## Which of the crystals of space group Cm has the wanted Young's modulus

The task: among 9 crystals of space group Cm, find one with a Young's modulus of 64.2 GPa, give or take 5.0 GPa. Each candidate is calculated separately with PET-OMAD-S, using UPET. Here is the mean nearest-neighbour distance of each candidate, taken from earlier calculations.

| candidate | mean nearest-neighbour distance (Å) |
|---|---|
| Si11Sn | 2.36 |
| AlGaIn3Sb5 | 2.71 |
| Al2Ga3InN6 | 1.93 |
| ZnCd3SeS3 | 2.44 |
| InB2N3 | 1.56 |
| Sc2AlGaIn2N6 | 1.99 |
| Al2In4Sb2AsP3 | 2.52 |
| SiSnPb | 2.55 |
| AlGaInAs3 | 2.48 |

Earlier results for crystals of space group Cm show that those with a larger mean nearest-neighbour distance mostly have a lower Young's modulus. We use this to guide the choice. First up is AlGaInAs3, with a result of 78.1 GPa. That's above the target. Next is Al2In4Sb2AsP3, whose mean nearest-neighbour distance is larger at 2.52 Å, and it gives 67.6 GPa. That meets the target: Al2In4Sb2AsP3 gives 67.6 GPa, close enough to 64.2 GPa. The search took two runs.